### Which of the crystals of three elements has the wanted shear modulus?

The goal is a shear modulus of 21.82 GPa, within 3.00 GPa. The candidates are 11 crystals of three elements. We calculate them one after the other with PBEsol, using Quantum ESPRESSO 7.5.

Earlier calculations provide one more number per candidate, the volume per atom. See the table.

| candidate | structure | volume per atom (Å³) |
|---|---|---|
| BaPb3F8 | Pm-3m | 17.6 |
| TiPdSi | P-62m | 14.5 |
| Ca2AsI | R-3m | 29.8 |
| Sc2SeN | P4/mmm | 15.5 |
| ScCuAs2 | P4/nmm | 16.4 |
| NaYSe2 | R-3m | 24.9 |
| AsP2N5 | Cm | 10.2 |
| SiGe2Pb | P-4m2 | 25.8 |
| HfInPd2 | Heusler | 17.2 |
| Al4Sb3As | I-42m | 27.4 |
| CaTa2O6 | P-31m | 13.2 |

For crystals of three elements, earlier results show that a larger volume per atom mostly goes with a lower shear modulus. We use this to pick the next candidate.

The search begins with Al4Sb3As, which gives 31.31 GPa. The result is too high. Next comes a crystal with a larger volume per atom. We take Ca2AsI (29.8 Å³) and get 21.15 GPa. The search ends here, after two runs. This is the crystal we looked for.